**Finding the biaxial strain in the (001) plane that gives In5Au3Sn3Sb (Amm2) a chosen volume per atom**

At which biaxial strain in the (001) plane does the volume per atom of In5Au3Sn3Sb (Amm2) reach 25.697 Å³, within 0.030 Å³? Calculations with PBEsol in VASP 6.6.1 answer this. Only the settings -1.5, -0.75, 0, +0.75 and +1.5 % are available for runs.

A first run is made at 0 %. It gives 25.546 Å³. It is known that stretching a crystal usually gives it more volume. As the value obtained so far is too low, the search moves to +1.5 %, and the result there is 25.827 Å³.

A straight line through the last two runs reaches the target at about +0.81 %. The nearest available setting is +0.75 %, which gives 25.681 Å³. This is within the tolerance of the target, so the search ends after three runs.